Target effective electron mass: a search through crystals that contain yttrium

Aim of this series: pick out, from 9 crystals that contain yttrium, a crystal with an effective electron mass of 1.4 mₑ within 0.1 mₑ, calculating one candidate at a time with r2SCAN in GPAW. Geometry: relaxed with PBEsol prior to the calculations recorded here.

The table below records the minimum direct gap of the candidates, taken from earlier calculations.

| candidate | structure | minimum direct gap (eV) |
|---|---|---|
| Y3Sc2InN6 | P2/m | 0.965 |
| YHF2 | P4/mmm | 4.766 |
| YGa4InN6 | Cm | 1.730 |
| CsYTe2 | R-3m | 2.349 |
| Y2GaBN4 | Pm | 2.275 |
| YTlTe2 | R-3m | 1.425 |
| YAlN2 | P3m1 | 2.953 |
| YAlO3 | P6_3/mmc | 4.745 |
| YScN2 | P3m1 | 2.197 |

For crystals that contain yttrium, earlier results showed minimum direct gap and effective electron mass rising together: where the minimum direct gap was larger, the effective electron mass was mostly larger as well. The candidates were chosen accordingly.

1. First candidate: Y3Sc2InN6. Its effective electron mass came out as 0.3 mₑ.
2. The last result was below the target. Next was YAlO3, chosen for its larger minimum direct gap of 4.745 eV, and it gave 0.4 mₑ.
3. Below target, so the search went to YHF2, whose minimum direct gap of 4.766 eV is larger. Result: 1.9 mₑ.

The search ended without a match. The results so far and the rule guiding the search indicated that the wanted crystal should have a minimum direct gap between 4.745 eV and 4.766 eV, but none of the untried candidates fell in that range. The closest result was that of YHF2, at 1.9 mₑ.